## Picking a candidate from crystals that contain molybdenum by band gap

We are looking among 8 crystals that contain molybdenum for one with a band gap of 0.8 eV, give or take 0.1 eV. Candidates are calculated one by one with PW91 in SIESTA. Structural relaxation was done separately and earlier, with PBE+D3(BJ). Here is the known mean atomic mass for every candidate.

\begin{tabular}{lrr}
\hline
candidate & structure & mean atomic mass (u) \\
\hline
ReWMo2S8 & P-6m2 & 68.20 \\
MoSe2 & P6\_3/mmc & 84.63 \\
TiMoN2F4 & Amm2 & 30.98 \\
Mo2TeSe3 & P3m1 & 92.74 \\
MoSeS & P-3m1 & 68.99 \\
MoSeS & P3m1 & 68.99 \\
MoSiN2F4 & Amm2 & 28.51 \\
MoGeN2F4 & Amm2 & 34.07 \\
\hline
\end{tabular}

Earlier results for crystals that contain molybdenum show that a higher mean atomic mass mostly goes with a smaller band gap. We use that to guide the choice.

Starting with MoGeN2F4, we get a band gap of 2.6 eV.

That is too high, so we move to a crystal with a higher mean atomic mass: MoSe2, at 84.63 u. It gives 0.8 eV.

The search is done, since this crystal is the match. Total: two runs.